To find the pressure giving GaInTeSe (P-6m2) a density of 5.55 g/cm³ (tolerance 0.04 g/cm³), a series of PBE+D3(BJ) calculations was carried out in VASP 6.6.1. Runs can be carried out at 0, 1, 2 and 4 GPa, and nowhere in between.

Starting at 0 GPa, the result is 5.47 g/cm³.

At this stage the result is too low. It is known that pressure raises the density, so the search moved to 2 GPa, which gave 5.82 g/cm³.

Between 0 GPa and 2 GPa the value must pass the target. At 1 GPa, in between, the result is 5.66 g/cm³.

No available setting reaches 5.55 g/cm³ within the tolerance. The adjacent settings 0 GPa and 1 GPa give results on either side of it. Setting 0 GPa is the closer, with 5.47 g/cm³, and a linear estimate between the two gives about 0.4 GPa.